We sought the biaxial strain in the (110) plane at which the volume per atom of VMoC2 (P4/mmm) reaches 9.75 Å³, within 0.02 Å³, using PET-OMAD-S calculations in UPET. Runs can be carried out only at 0, +0.75, +1.5 and +2.25 %, with no intermediate settings.

The first run, at +2.25 %, gives 9.85 Å³. With the current value too high, the choice of the next setting follows from the fact that stretching a crystal usually gives it more volume. Accordingly, +0.75 % is calculated next and yields 9.63 Å³. A straight line through the last two runs reaches the target at about +1.57 %. The nearest available setting is +1.5 %, which gives 9.74 Å³. This agrees with the target of 9.75 Å³ within the tolerance, and the search therefore ends here.